The question was what biaxial strain in the (0001) plane brings the in-plane stress of NiPdO2 (R-3m) to 1.775 GPa, give or take 0.300 GPa. I searched for the answer with HSE06 in the unnamed code. Runs are possible only at -1, -0.5, +0.5 and +1 %.

I began with +1 %, which gave 3.196 GPa. The last result was too high, and since more stretching needs more tensile stress, -0.5 % was the sensible next setting. That run gave -1.731 GPa.

The last two runs, joined by a straight line, point to about +0.57 %. I went with +0.5 %, the closest I could do, which gave 1.634 GPa. This meets the target of 1.775 GPa within the tolerance, and I ended the search after three runs.

I have put all of these runs in a table below, in the order they were done.

```
strain (%),in-plane stress (GPa)
1,3.196
-0.5,-1.731
0.5,1.634
```